**A search over pressure for a chosen density of Sr2SnPbO6 (P4/mmm)**

To find the pressure at which Sr2SnPbO6 (P4/mmm) had a density of 6.72 g/cm³, within 0.02 g/cm³, a series of SevenNet-l3i5 calculations was run in SevenNet 0.13.0. The calculations were restricted to the settings 0, 2, 4 and 6 GPa, and no other values were accessible.

A first run was made at 0 GPa and gave 6.67 g/cm³.
At this stage the result was too low. It is known that pressure raises the density, so the search moved to 4 GPa. There the value was 6.88 g/cm³.
The target lay between the results at 0 GPa and 4 GPa, so the next run was made at 2 GPa, which gave 6.78 g/cm³.
No setting met the tolerance. The neighbouring settings 0 GPa and 2 GPa bracketed the target of 6.72 g/cm³, and the nearer result came from 0 GPa, at 6.67 g/cm³. Linear interpolation between them placed the target at about 0.9 GPa.